# Searching among crystals that contain carbon for a chosen linear thermal expansion coefficient at 300 K

Here we search 8 crystals that contain carbon for a linear thermal expansion coefficient at 300 K of 2.0 ×10⁻⁶/K, allowing 0.1 ×10⁻⁶/K. The calculations use PBE in VASP 6.6.1 and treat one candidate at a time. The table below summarizes the formation energy of each candidate, taken from earlier calculations.

```
candidate    structure  formation energy (eV/atom)
NbC          rock salt                      −0.618
Si3C5            P-43m                       0.150
HfC          rock salt                      −1.014
Si7C             P-43m                       0.172
TiC          rock salt                      −0.890
SiC        zinc blende                      −0.272
TaC          rock salt                      −0.642
SiC7             P-43m                       0.415
```

Among crystals that contain carbon, a higher formation energy has mostly gone together with a smaller linear thermal expansion coefficient at 300 K in earlier results. This helps us decide which candidate to try next.

The first candidate is HfC, and its linear thermal expansion coefficient at 300 K comes out as 5.7 ×10⁻⁶/K.

We are above the target, and a crystal with a higher formation energy comes next: Si3C5, at 0.150 eV/atom. Its result is 2.8 ×10⁻⁶/K.

The result is above the target. We therefore choose a candidate with a higher formation energy, namely SiC7 at 0.415 eV/atom, and obtain 2.0 ×10⁻⁶/K.

The result lies within the tolerance, which makes this the crystal sought. No further candidates need to be checked.